I search for the share of O replaced by S that gives PbO (single layer) a film height of 2.408 Å (tolerance 0.010 Å), calculating with MACE-MPA-0 in MACE. The settings available to me are 0, 25, 50, 75 and 100 %, and no others.

Run 1, at 0 %, gives 2.378 Å. The first run already sat at an end of the available settings and gave a value that is too low. Only one direction is left to try. I took 25 %, which gives 2.411 Å. This is close enough to 2.408 Å, and the search ends.